The biaxial strain in the (0001) plane at which NaCNO (R3m) has the wanted band gap

The question is which biaxial strain in the (0001) plane gives NaCNO (R3m) a band gap of 7.562 eV, to within 0.004 eV. I answered it with mBJ calculations in VASP. All structures had been relaxed with r2SCAN before these runs. Runs are only available at -1.5, -0.75, 0, +0.75 and +1.5 %.

At 0 % the result is 7.505 eV.
That falls short, and the direction isn't clear from one run. At +0.75 % I get 7.536 eV.
Drawing a straight line through the last two results gives about +1.38 %. At +1.5 %, the closest setting, the result is 7.564 eV.
This hits the target: 7.564 eV at +1.5 %, after three runs in total.